Aim: among 15 crystals of space group P3m1, find one with an elastic constant C13 of 61 GPa, within 1 GPa. Candidates are calculated one by one with Stillinger-Weber in LAMMPS.

Mean nearest-neighbour distance of each candidate, from earlier calculations:

| candidate | mean nearest-neighbour distance (Å) |
|---|---|
| Zn4Hg4TeSe3S4 | 2.4403 |
| Cd2Hg6Se3S5 | 2.5537 |
| Cd4TeSeS2 | 2.5745 |
| Zn6Cd2Se3S5 | 2.3903 |
| Cd3HgTe2S2 | 2.6004 |
| Cd4Te2SeS | 2.6472 |
| Zn6CdHgS8 | 2.3624 |
| Zn2CdHgSe4 | 2.5067 |
| Zn6TeSeS4 | 2.3865 |
| Cd3HgTe2Se2 | 2.6705 |
| Cd3HgSe2S2 | 2.5576 |
| Hg6TeS5 | 2.5536 |
| Cd6TeSe4S | 2.6113 |
| Cd3Hg3Te5Se | 2.7527 |
| CdZnS2 | 2.3855 |

Among crystals of space group P3m1, those with a larger mean nearest-neighbour distance have mostly had a lower elastic constant C13 in earlier results. The choice follows this trend.

For Zn2CdHgSe4, calculated first, the result is 37 GPa. Since the value is below the target, Zn6CdHgS8 follows, with its smaller mean nearest-neighbour distance of 2.3624 Å. It gives 61 GPa. This crystal is the one sought. Search complete.